**Crystals of space group Pmmm screened for a target mean nearest-neighbour distance**

We search 16 crystals of space group Pmmm for a mean nearest-neighbour distance of 2.6131 Å, within 0.0400 Å. Each candidate needs its own calculation. These use PET-MAD-S 1.6 in UPET. Each candidate comes with a known mean atomic mass. Here are the values.

```
candidate     mean atomic mass (u)
ZrTi2MoSi4                    49.4
HfTeHF                        81.5
Sc3AlN4                       27.2
GeSn3O8                       46.4
CdHg2SnSe4                   118.5
HfTa3C4                       96.2
TiTaW2                       149.1
Cd3SnTe2Se2                  108.6
ZrHfTa2Si4                    93.0
TaVSi2                        72.0
LiY2Zn8In                     68.6
SnPb3Te2Se2                  144.2
ZnGaCuSb2                     88.4
HfTiSi2                       70.6
Ta3Al5                        84.7
Cs2Pb2Br3Cl3                 102.6
```

For crystals of space group Pmmm, earlier results link two properties. A higher mean atomic mass mostly comes with a larger mean nearest-neighbour distance. We pick candidates with this in mind. First comes Cs2Pb2Br3Cl3. The calculated mean nearest-neighbour distance is 3.1173 Å. This is too high. So we pick a crystal with a lower mean atomic mass: ZrTi2MoSi4, with 49.4 u. It gives 2.5838 Å. ZrTi2MoSi4 meets the target with 2.5838 Å. The search took two runs.